At which biaxial strain in the (100) plane does the volume per atom of InTe (I4/mcm) reach 32.754 Å³, within 0.040 Å³? We answer this with r2SCAN calculations in VASP. The choice of settings is limited to -2.4, -1.6, -0.8 and 0 %.

The first run, at 0 %, gives 33.335 Å³.

It is known that stretching a crystal usually gives it more volume. The value so far is too high, so the next run uses -1.6 %, with a result of 32.736 Å³. The result lies within the tolerance, and the target of 32.754 Å³ is met after two runs.